My aim was to find the share of Pb replaced by Sn for which the density of PbO (P4/nmm) comes to 6.36 g/cm³ with an accuracy of 0.10 g/cm³. I did this with PBE+D3(BJ) in the unnamed code. The settings available to me were 0, 25, 50, 75 and 100 %, and no others.

For a starting point I chose 50 %. This gave 7.95 g/cm³. With the value too high and only one point so far, I needed a second run to see the trend. At 75 % I got 7.15 g/cm³. Using the last two runs for a linear estimate, I expected the target at roughly 100 %. At 100 %, the closest setting I had, the result was 6.38 g/cm³. Because this result is within the tolerance of the target, I did not need any further runs.

All of the runs from this section are summarised below in the order they were made.

<table>
<tr><th>share replaced (%)</th><th>density (g/cm³)</th></tr>
<tr><td>50</td><td>7.95</td></tr>
<tr><td>75</td><td>7.15</td></tr>
<tr><td>100</td><td>6.38</td></tr>
</table>